**Search over strain along [111] under uniaxial stress for a prescribed mean nearest-neighbour distance of AlSb (zinc blende)**

The aim is to find the strain along [111] under uniaxial stress at which the mean nearest-neighbour distance of AlSb (zinc blende) reaches 2.6798 Å, within 0.0030 Å. This is determined by calculations with PBE in VASP 6.6.1. The set of admissible settings is restricted to -3, -2, -1 and 0 %.

An initial calculation at -3 % yields 2.6591 Å. The present value is too low. As stretching a crystal usually moves its atoms apart, the appropriate next setting is -1 %. The calculation at this setting gives 2.6845 Å.

The runs at -3 % and -1 % fall on opposite sides of the target. The next run, at -2 % between them, gives 2.6713 Å. The target of 2.6798 Å lies between the results for -2 % and -1 %, which are neighbouring settings, but neither result is within the tolerance. The closer of the two is -1 %, with 2.6845 Å. Linear interpolation between the two results places the target at about -1.4 %.